# Reaching a target lattice parameter a in GeO (P4/nmm) by varying the pressure

This study searches for the pressure that brings the lattice parameter a of GeO (P4/nmm) to 3.5398 Å, to within 0.0007 Å, using r2SCAN+rVV10 calculations in VASP 6.6.1. Only the settings 0, 0.5, 1 and 1.5 GPa were available for the runs.

At 1 GPa, the first calculation gives a value of 3.5446 Å. At this point the result is too high. It is known that pressure usually shortens the lattice parameters. This points the search toward 1.5 GPa, where the value is 3.5402 Å. Since this falls within the tolerance, the search is finished.